## Locating the pressure that yields a desired density for Bi (R-3m)

This section locates the pressure at which the calculated density of Bi (R-3m) equals 10.32 g/cm³, within 0.04 g/cm³. All runs use PBEsol in VASP 6.6.1. Runs can be carried out only at 0, 1, 2 and 4 GPa, with no intermediate settings.

The first run, at 0 GPa, gives 10.08 g/cm³. The value obtained so far is too low. It is known that pressure raises the density, so the search moves to 2 GPa and obtains 10.55 g/cm³. Drawing a straight line through the last two results points to about 1.0 GPa. The run at 1 GPa, closest to this, gives 10.33 g/cm³. No further adjustment is required, as this result meets the tolerance.